Among 11 crystals that contain indium, we look for a shear modulus of 57.2 GPa, within 4.0 GPa. One candidate at a time, PET-OMat-S+D3(BJ) calculations in UPET give the shear modulus.

We start from the mean nearest-neighbour distance of each candidate, which earlier calculations provide. These values appear in the table below.

| candidate | mean nearest-neighbour distance (Å) |
|---|---|
| InAgCl4 (C2/m) | 2.56 |
| In5As4P (Cm) | 2.61 |
| Sc4GaInN6 (C2/m) | 2.21 |
| Sc2AlIn2N5 (R3m) | 2.22 |
| AlGa2In3Sb6 (P3m1) | 2.72 |
| AlGa2In3As6 (P1) | 2.50 |
| ScAlIn4N6 (Pm) | 2.21 |
| In3Sb3Te8Se (Cm) | 2.93 |
| In3BiS6 (P2_1/m) | 2.56 |
| AlInBi2 (P-4m2) | 2.81 |
| GaIn5As5P (P3m1) | 2.58 |

Earlier results for crystals that contain indium show that those with a larger mean nearest-neighbour distance mostly have a lower shear modulus. We use this to guide the choice. We start with In3BiS6, which gives 20.8 GPa. This is too low, so we move to a crystal with a smaller mean nearest-neighbour distance: Sc2AlIn2N5, with 2.22 Å. It gives 122.6 GPa. Fitting a straight line to the last two results gives about 2.44 Å for the mean nearest-neighbour distance. The closest candidate left is AlGa2In3As6 (2.50 Å), which yields 29.8 GPa. No untried candidate lies in the range the search now points to. The results and the search rule call for a mean nearest-neighbour distance between 2.22 Å and 2.50 Å. The closest we get is 29.8 GPa, for AlGa2In3As6, so the search ends without a match.